### Candidates from films with (11-20) faces for a required ionisation energy

Which of 14 films with (11-20) faces has an ionisation energy of 5.666 eV, within 0.060 eV? The ionisation energy is calculated with HSE06@PBE in GPAW 26.7.0, one candidate at a time. These calculations use geometries relaxed earlier with r2SCAN. Earlier calculations already give the band gap of every candidate. Listed below.

| candidate | crystal structure | film | band gap (eV) |
|---|---|---|---|
| Cd2TeSe(11-20) | P3m1 | 8.9 Å | 2.17 |
| LiNbO3(11-20) | R3c | 10.3 Å | 5.12 |
| SiSn(11-20) | wurtzite | 4.2 Å, H-capped | 3.34 |
| MgCdS2(11-20) | R-3m | 7.6 Å | 1.85 |
| ZnCdSe2(11-20) | R3m | 4.1 Å | 3.00 |
| Tl3AsSe3(11-20) | R3m | 14.7 Å | 1.55 |
| CdPbSeS(11-20) | R3m | 8.1 Å | 2.19 |
| SiGe(11-20) | wurtzite | 9.9 Å, H-capped | 1.93 |
| CdSe(11-20) | wurtzite | 6.4 Å | 2.52 |
| Si4GeSn(11-20) | P3m1 | 4.0 Å, H-capped | 2.70 |
| ZnCdHgTe3(11-20) | P3m1 | 9.0 Å | 1.85 |
| MgBeHgS3(11-20) | P3m1 | 7.7 Å | 2.90 |
| Li2HCl(11-20) | R-3m | 15.0 Å | 4.69 |
| Cs2PtC2(11-20) | P-3m1 | 5.8 Å | 1.23 |

Guide for the search: among films with (11-20) faces, the band gap and the ionisation energy have mostly risen together in earlier results, a larger band gap going with a higher ionisation energy.

Began with CdSe(11-20) and got 6.406 eV. Result above target. Next candidate SiGe(11-20), whose band gap of 1.93 eV is smaller. It gives 4.916 eV. Linear estimate from the last two results: target near a band gap of 2.23 eV. Closest remaining candidate is CdPbSeS(11-20) (2.19 eV). Result: 5.276 eV. Nothing found after three runs. The results and the guiding rule place the wanted band gap between 2.19 eV and 2.52 eV. No candidate left untried lies there. Nearest was CdPbSeS(11-20), with 5.276 eV.